Question: which biaxial strain in the (10-10) plane brings the volume per atom of SrTiO3 (R-3) to 12.411 Å³, within 0.030 Å³? We use PET-OMAD-S+D3(BJ) calculations in UPET to find out. Only the settings -1.5, 0, +1.5 and +3 % can be used for the runs.

Run 1 is at 0 %. We get 12.644 Å³. The value so far is too high. Since stretching a crystal usually gives it more volume, we move to −1.5 %. It gives 12.418 Å³. This is within the tolerance, so the search ends.